We sought, among 8 crystals of space group P3m1, a crystal with an elastic constant C12 of 38.76 GPa to within 1.00 GPa. Candidates were calculated one after another with vdW-DF-C09 using SIESTA. As a starting point, the table below lists the mean nearest-neighbour distance of each candidate as obtained in earlier calculations.

| candidate | mean nearest-neighbour distance (Å) |
|---|---|
| Zn2SeS | 2.3483 |
| Ga2InSbAs2 | 2.5681 |
| BaCd2TeC | 2.5987 |
| Zn2TeSe | 2.4945 |
| Ge3Te2Se | 2.8219 |
| GaBP2 | 2.0955 |
| Ge3C | 2.1450 |
| MgSnN2 | 2.0680 |

For crystals of space group P3m1, earlier results indicate that the elastic constant C12 is mostly lower where the mean nearest-neighbour distance is larger. The search made use of this relation.

We began with Ge3C, for which the elastic constant C12 is 59.02 GPa.

As the result exceeds the target, we turned to a crystal with a larger mean nearest-neighbour distance, namely Zn2TeSe (2.4945 Å), which yields 52.35 GPa.

Since the result is too high, BaCd2TeC, whose mean nearest-neighbour distance is larger at 2.5987 Å, was calculated next, giving 39.45 GPa.

The result lies within the tolerance, and this crystal is therefore the one sought.